# How the band gap of MoSe2 (R3m) depends on number of layers

The question is at which number of layers the band gap of MoSe2 (R3m) reaches 1.567 eV, within 0.040 eV. I answered it with PBE+D3(BJ) calculations in GPAW. The runs are limited to 1, 2, 3 and 4 layers.

The first run, at 4 layers, gives 0.815 eV. My first run sat at the very end of the available settings. Its value came out too low. So the search can only move in one direction. I ran 2 layers next. The result is 1.087 eV. That step went the right way but not far enough. So I went further, to 1 layer. It gives 1.544 eV. This one is within the tolerance. The search is finished.